Control of the band gap of BiSb3Te2Se4 (single layer) by the biaxial strain in its plane

The task is to find the biaxial strain in its plane at which BiSb3Te2Se4 (single layer) has a band gap of 1.002 eV, within 0.010 eV, using r2SCAN+rVV10 in VASP 6.6.1. Relaxation of the crystal structures was done first, with PBE. Calculations are available only at the following settings: -1.6, -0.8, 0, +0.8 and +1.6 %.

At 0 %, the first run yields 1.052 eV. A second run is needed to find the direction, since the value is too high. At -0.8 % it gives 1.106 eV. A linear estimate from the last two runs points to about +0.74 %. The closest setting available is +0.8 %, which gives 1.000 eV. The result meets the target of 1.002 eV within the tolerance, so no further run is needed. The search took three runs.